This search looks for the biaxial strain in the (111) plane that brings the volume per atom of Sr2ZrTiO6 (Fm-3m) to 13.25 Å³. A deviation of up to 0.03 Å³ is accepted. All runs use PET-OMat-S+D3(BJ) in UPET. Calculations could be carried out at -2, -1, 0, +1 and +2 % and at no other settings.

Run one is at 0 %, with a result of 13.10 Å³. The value obtained so far is too low. Since stretching a crystal usually gives it more volume, the search moves to +2 %. This run gives 13.43 Å³. The last two runs suggest, on a straight line, a setting of about +0.9 %. The closest available choice is +1 %, which gives 13.26 Å³. The tolerance is met, and the search stops after three runs.